The task is to find the share of P replaced by As at which the Young's modulus of LaP (rock salt) reaches 107.5 GPa, within 0.6 GPa, using PBEsol calculations in VASP 6.6.1. Only the settings 0, 25, 50, 75 and 100 % were available for the runs.

The search begins at 25 %, with a result of 112.6 GPa. The result lies above the target. To find out which way to move, the next run is made at 0 %, which gives 116.3 GPa. From a linear estimate through the last two runs, the target lies near 59 %, so the next run is at 50 %, the closest setting available. It gives 110.0 GPa. The last two runs, joined by a straight line, point to about 70 %. The run is made at 75 %, the nearest available setting, with a result of 107.6 GPa. This is within the tolerance, and the search ends after four runs.